Which of 12 crystals that contain palladium has a volume per atom of 14.79 Å³, within 0.20 Å³? We calculate the volume per atom one candidate at a time with r2SCAN in VASP 6.6.1. Here are the candidates together with their known mean atomic mass.

| candidate | mean atomic mass (u) |
|---|---|
| CoPdPt6Si8 (Pm) | 97.53 |
| LiPd2Sn (Heusler) | 84.62 |
| TiPdGe (P-62m) | 75.64 |
| HgPd2Te3 (P-3m1) | 132.71 |
| NiPdGe (P-62m) | 79.25 |
| PdWGe (P4/nmm) | 120.96 |
| Pd4Pt2Ge3 (Amm2) | 114.86 |
| Ni2Cu3Pd4Sn3 (P3m1) | 90.82 |
| Ti2CoPd (Pmma) | 65.27 |
| In3Ag2Au3Pd4 (P-3m1) | 131.40 |
| PdO (P4_2/mmc) | 61.21 |
| ZrTi2PdSi4 (Pm) | 50.71 |

We let earlier results for crystals that contain palladium guide the choice. In those, the ones with a higher mean atomic mass mostly have a larger volume per atom.

The first candidate is Ti2CoPd, with a volume per atom of 14.27 Å³. With the result below the target, the next choice is NiPdGe, which has a higher mean atomic mass of 79.25 u. Its result is 13.52 Å³. The result for NiPdGe moved away from the target, against the rule of thumb, so the mean atomic mass is not all that counts. The search goes on. Since the result is below the target, we pick a crystal with a higher mean atomic mass, namely Ni2Cu3Pd4Sn3 (90.82 u). It gives 14.77 Å³. With this result within the tolerance, we have found our crystal after three runs in total.